**The pressure at which LiMg (CsCl type) reaches a given mean nearest-neighbour distance**

The runs below search for the pressure that gives LiMg (CsCl type) a mean nearest-neighbour distance of 2.8771 Å, allowing 0.0080 Å either way. They were done with PBE in SIESTA. The settings covered by the runs are 0, 1.5, 3 and 6 GPa. No other settings can be checked with this data.

Starting at 0 GPa, the calculation gives 2.9686 Å. The value so far is too high. Since pressure usually brings the atoms closer together, the next run uses 1.5 GPa, which gives 2.9180 Å. The last two runs define a straight line that meets the target at about 2.7 GPa. The nearest setting available is 3 GPa, where the calculation gives 2.8787 Å. This is within the tolerance, and the search ends after three runs.